# Finding a target minimum optical phonon frequency among crystals of the Cu3Au type

The task: find, among 12 crystals of the Cu3Au type, one with a minimum optical phonon frequency of 37.12 cm⁻¹, to within 3.00 cm⁻¹. Each candidate is calculated separately with SevenNet-0 in SevenNet 0.13.0. The table lists the volume per atom for each candidate. These values come from earlier calculations.

```
candidate,volume per atom (Å³)
CaPb3,30.400
TaCd3,20.105
Ni3Sb,12.909
TiIr3,14.570
LuPd3,17.077
Ni3Si,10.681
NbCo3,12.152
TiCu3,12.632
Ag3Pt,17.290
Al3Mo,15.349
VAg3,17.242
Li3Cu,15.186
```

In crystals of the Cu3Au type, volume per atom and minimum optical phonon frequency mostly move in opposite directions: a larger volume per atom goes with a lower minimum optical phonon frequency. Earlier results show this, and we use it here.

First candidate: Ni3Sb. Result: 106.82 cm⁻¹. Since the result is too high, we choose a crystal with a larger volume per atom. This is Ag3Pt, at 17.290 Å³. Its result is 103.53 cm⁻¹. Too high. We move to a larger volume per atom and pick CaPb3, whose volume per atom is 30.400 Å³. This gives 35.85 cm⁻¹. This crystal meets the target of 37.12 cm⁻¹. The search ends after three runs.